**Which of the crystals that contain boron has the wanted phonon-limited resistivity at 300 K?**

Which crystal has a phonon-limited resistivity at 300 K of 26.39 μΩ cm, within 0.70 μΩ cm? There are 14 crystals that contain boron to choose from. We calculate the phonon-limited resistivity at 300 K for one at a time, with r2SCAN in the unnamed plane-wave code. Earlier calculations give the Fermi velocity of each candidate. They are listed below.

| candidate | structure | mean Fermi velocity (×10⁵ m/s) |
|---|---|---|
| TaB2 | P6/mmm | 9.08 |
| HfVB2 | P4/mmm | 6.64 |
| MgB2 | P6/mmm | 8.78 |
| W2SiB | P-6m2 | 3.90 |
| NbVBC | P3m1 | 5.53 |
| ScB2 | P6/mmm | 6.30 |
| VB2 | P6/mmm | 5.11 |
| LuB2 | P6/mmm | 7.27 |
| ZrHfSiB | P4/mmm | 7.18 |
| TiB | Cmcm | 4.19 |
| NbB2 | P6/mmm | 8.53 |
| ZrVB2 | P4/mmm | 6.61 |
| HfB | Cmcm | 5.14 |
| HfB | rock salt | 7.33 |

To choose, we look at earlier results for crystals that contain boron. There, a lower phonon-limited resistivity at 300 K mostly goes with a higher Fermi velocity.

1. We start with HfB (rock salt). The result is 9.16 μΩ cm.
2. Too low. We move to a lower Fermi velocity and choose TiB (4.19 ×10⁵ m/s). This gives 15.07 μΩ cm.
3. This is too low. So we pick a crystal with a lower Fermi velocity: W2SiB, with 3.90 ×10⁵ m/s. It gives 47.67 μΩ cm.

Summary of the search. Lower bound on the Fermi velocity: 3.90 ×10⁵ m/s. Upper bound: 4.19 ×10⁵ m/s. Both bounds follow from the results so far and the search rule. Untried candidates in this range: none. Closest result: TiB, with 15.07 μΩ cm.